Finding the thickness of a film with (10-10) faces that gives BP (wurtzite) a chosen ionisation energy

We look for the thickness of a film with (10-10) faces at which BP (wurtzite) has an ionisation energy of 4.968 eV, within 0.010 eV, using PBE in GPAW. We can run the calculations at 8.3, 11.1, 13.9 and 16.6 Å, and at no other settings.

The first run, at 11.1 Å, gives 5.027 eV. The value is above the target. Since one run gives no direction, we try 16.6 Å next, which gives 4.921 eV. The target lies between the results at 11.1 Å and 16.6 Å, so we try 13.9 Å, which lies between them. It gives 4.962 eV. This is within the tolerance, so the search ends here.

All of the runs mentioned so far are collected below in the order they were made.

```json
[
  {"thickness (Å)": 11.1, "ionisation energy (eV)": 5.027},
  {"thickness (Å)": 16.6, "ionisation energy (eV)": 4.921},
  {"thickness (Å)": 13.9, "ionisation energy (eV)": 4.962}
]
```